## Finding the strain along [001] under uniaxial stress that gives GaIn3Te2Se2 (F222) the wanted uniaxial stress

The question here is what strain along [001] under uniaxial stress brings the uniaxial stress of GaIn3Te2Se2 (F222) to 0.62 GPa, to within 0.07 GPa. Calculations with r2SCAN in VASP 6.6.1 answer it. The settings we could run are -2, -1, +1 and +2 %. Nothing in between was computed.

Starting point +1 %, result 0.32 GPa.

More stretching needs more tensile stress. Given that the value is too low, +2 % is the sensible next setting, and it gives 0.62 GPa.

That meets the target of 0.62 GPa within the tolerance. The search is finished.